Selection from crystals of space group Pmma by density

Which of 9 crystals of space group Pmma has a density of 8.9 g/cm³, within 0.2 g/cm³? To answer this, the density was calculated for one candidate at a time with SevenNet-0 in SevenNet 0.13.0. For each candidate, the known mean atomic mass is given in the following table.

```
candidate	mean atomic mass (u)
Fe3Ni2Pt	80.00
ScHfGa4	83.72
AlCuPd2	75.84
Si5Ge	35.51
HfTaSi4	78.63
AlCu	45.26
SiGe	50.36
TiNbCo4	62.75
ZrNbN2	53.04
```

Among crystals of space group Pmma, a higher mean atomic mass has mostly gone with a higher density in earlier results, and the choice of candidates follows this trend.

First in line is Fe3Ni2Pt, yielding 11.0 g/cm³. Too high. A crystal with a lower mean atomic mass is chosen, TiNbCo4 (62.75 u), and gives 8.3 g/cm³. Since the value is below the target, the next choice is AlCuPd2, whose mean atomic mass is higher at 75.84 u. The result is 9.0 g/cm³. Hence this crystal is the one being looked for, and no further candidates need to be examined.